### TaNbN (Cm): setting the mean nearest-neighbour distance by changing the biaxial strain in the (001) plane

At which biaxial strain in the (001) plane does the mean nearest-neighbour distance of TaNbN (Cm) reach 2.164 Å, within 0.001 Å? Calculations with r2SCAN in VASP 6.6.1 answer this. Only the values -1.5, -0.75, 0, +0.75 and +1.5 % can be sampled in the calculations.

The search begins at 0 %, which gives 2.152 Å.

The value so far is too low. We know that stretching a crystal usually moves its atoms apart. The next run therefore used +1.5 %. It gave 2.164 Å. This result lies close enough to the target of 2.164 Å. The search stops after two runs.